**Biaxial strain in the (0001) plane and the mean nearest-neighbour distance of Li2Ta3NbAg2O12 (R3)**

This section asks one question. What biaxial strain in the (0001) plane gives Li2Ta3NbAg2O12 (R3) a mean nearest-neighbour distance of 1.9762 Å, within 0.0010 Å? Runs with PBEsol in VASP 6.6.1 settle it. The calculations can be done at -1.6, -0.8, 0, +0.8 and +1.6 % only.

First, a run at 0 %. It gives 1.9880 Å. The value so far is too high. It is known that stretching a crystal usually moves its atoms apart. The next run therefore used -1.6 % and gave 1.9759 Å. This is within the tolerance, and the search ends. An interpolation between the runs gives about -1.560 % for exactly 1.9762 Å.